### Mean nearest-neighbour distance of Fe2Ni (I4/mmm) as a function of biaxial strain in the (001) plane

The question is at which biaxial strain in the (001) plane the mean nearest-neighbour distance of Fe2Ni (I4/mmm) reaches 2.4541 Å, within 0.0050 Å. We answer it with PET-OMat-S calculations in UPET 0.3.1. Only the settings -2, -1, 0, +1 and +2 % can be used here, so any value in between has to be judged from these runs.

A first calculation at 0 % returns 2.4760 Å.

The current value is too high, and stretching a crystal usually moves its atoms apart. This points to −1 % as the next setting. The run gives 2.4513 Å.

That meets the target within the tolerance, which ends the search after two runs.

By interpolation between the runs, the value would hit 2.4541 Å exactly at roughly −0.89 %.